The goal is a mean nearest-neighbour distance of 2.5835 Å for AlIr (CsCl type), with a tolerance of 0.0010 Å, and the setting we vary is the pressure. Each run is a revTPSS calculation in VASP. We can only run the calculation at a fixed set of settings, namely 0, 1.5, 3 and 6 GPa.

At 6 GPa, the first calculation comes out at 2.5695 Å. The current value is too low. It is known that pressure usually brings the atoms closer together. Following that, the next setting is 1.5 GPa, with a result of 2.5840 Å. Since this is within the tolerance of the target value, there is no need for another run.